Searching films that contain phosphorus for a given electron affinity

Search among 11 films that contain phosphorus for an electron affinity of 5.0 eV, within 0.1 eV. Each electron affinity is calculated separately, with LDA in GPAW. Structures: relaxed first with PBEsol, a separate method. The table lists the band gap of each candidate. The values come from earlier calculations.

<table>
<tr><th>candidate</th><th>crystal structure</th><th>film</th><th>band gap (eV)</th></tr>
<tr><td>Be5Sn5Sb4P6(110)</td><td>–</td><td>10 Å, Sb at the surface</td><td>0.453</td></tr>
<tr><td>GaInP2(11-20)</td><td>R3m</td><td>7.9 Å</td><td>0.923</td></tr>
<tr><td>Al3AsP2(11-20)</td><td>P3m1</td><td>3.9 Å</td><td>2.059</td></tr>
<tr><td>AlIn2P3(010)</td><td>Cc</td><td>12.2 Å</td><td>1.162</td></tr>
<tr><td>AlGaSbP(11-20)</td><td>P3m1</td><td>4.1 Å</td><td>1.532</td></tr>
<tr><td>KNaZn2P2(11-20)</td><td>–</td><td>8 Å, Na at the surface</td><td>1.355</td></tr>
<tr><td>Ga2InP3(100)</td><td>I-4m2</td><td>5.9 Å</td><td>0.219</td></tr>
<tr><td>AlP(110)</td><td>zinc blende</td><td>9.7 Å</td><td>0.937</td></tr>
<tr><td>CdGeAsP(11-20)</td><td>R3m</td><td>8.2 Å</td><td>0.407</td></tr>
<tr><td>Ga2In2Sb3P(11-20)</td><td>–</td><td>9 Å, P at the surface</td><td>1.047</td></tr>
<tr><td>GaIn2P3(100)</td><td>I-4m2</td><td>6.1 Å</td><td>0.324</td></tr>
</table>

In films that contain phosphorus, the electron affinity is mostly smaller where the band gap is larger. Earlier results show this, and we use it to choose.

The search begins with Be5Sn5Sb4P6(110), whose electron affinity is 4.3 eV. The last result is too low. So a crystal with a smaller band gap is next: Ga2InP3(100), with 0.219 eV. It gives 5.2 eV. The last two results define a straight line. It meets the target near a band gap of 0.271 eV. Closest left: GaIn2P3(100), at 0.324 eV, giving 5.0 eV. That is close enough to 5.0 eV. This crystal is the answer.